One candidate at a time, the effective electron mass of 13 crystals of space group Cm is calculated with r2SCAN in the unnamed code until one lies within 0.010 mₑ of 0.101 mₑ. Each candidate's band gap, known from earlier calculations, appears in the following table.

<table>
<tr><th>candidate</th><th>band gap (eV)</th></tr>
<tr><td>Mg4Te3S</td><td>2.5</td></tr>
<tr><td>In4BrCl3</td><td>1.4</td></tr>
<tr><td>In2SiGeO7</td><td>3.2</td></tr>
<tr><td>CaMg2ZnCd2S6</td><td>2.6</td></tr>
<tr><td>MgHg5S6</td><td>0.4</td></tr>
<tr><td>ZrSiGeN4</td><td>0.6</td></tr>
<tr><td>Y2ScAlN4</td><td>1.0</td></tr>
<tr><td>Na2LiTaSe3S</td><td>3.1</td></tr>
<tr><td>AlGa2In3As2P4</td><td>1.2</td></tr>
<tr><td>Zn3CdTe2SeS</td><td>1.2</td></tr>
<tr><td>Al2InB3As6</td><td>0.4</td></tr>
<tr><td>BeCu2SiSeS3</td><td>1.6</td></tr>
<tr><td>Mg3Cd2Te3Se2</td><td>1.9</td></tr>
</table>

Among crystals of space group Cm, a larger band gap has mostly gone with a larger effective electron mass in earlier results. The choice of candidates follows this trend.

1. Starting with In4BrCl3, the calculation gives 0.293 mₑ.
2. Since the result is above the target, the next candidate has a smaller band gap. The choice is AlGa2In3As2P4 (1.2 eV), which gives 0.099 mₑ.

That value lies close enough to 0.101 mₑ, and this crystal ends the search after two runs.